Question: which of 11 crystals of space group R3m that contain sulfur reaches a formation energy of -0.2924 eV/atom, to within 0.0400 eV/atom? Candidates are run one after another with PBEsol in Quantum ESPRESSO 7.5. Earlier calculations have already provided the volume per atom for all candidates. They are:

| candidate | volume per atom (Å³) |
|---|---|
| InTlSeS | 24.782 |
| ZnPbTeS | 29.288 |
| Zn3Cd2Te2S3 | 24.763 |
| Pb7Se3S4 | 26.756 |
| ScInSeS | 22.909 |
| Mg2SeS | 24.276 |
| Zn3Be2TeS4 | 18.729 |
| VTl3Se3S | 27.418 |
| CaMgSO | 15.461 |
| Pb4Te2SeS | 32.510 |
| NiS | 13.172 |

The choice is guided by earlier results for crystals of space group R3m that contain sulfur, where the formation energy is mostly higher when the volume per atom is larger.

The first candidate is VTl3Se3S, with a formation energy of -0.5119 eV/atom.

Since that is too low, we pick ZnPbTeS, whose volume per atom is larger at 29.288 Å³. Its result is -0.3275 eV/atom.

This is the crystal the search was after, found after two runs.